The task was to find the pressure at which the maximum zone-centre phonon frequency without LO shift of B2CS (R3m) reached 1041.57 cm⁻¹, within 1.00 cm⁻¹. This was determined with PBEsol calculations in VASP. Runs were possible only at 0, 1.5, 3 and 4.5 GPa.

The starting point was 4.5 GPa. The result was 1059.39 cm⁻¹.

Since the first run was already at the limit of the range and gave too high a value, the remaining settings all lay in one direction. 1.5 GPa was selected next. Result: 1042.22 cm⁻¹.

This satisfied the target value, 1041.57 cm⁻¹, within the tolerance. The search was stopped after two runs.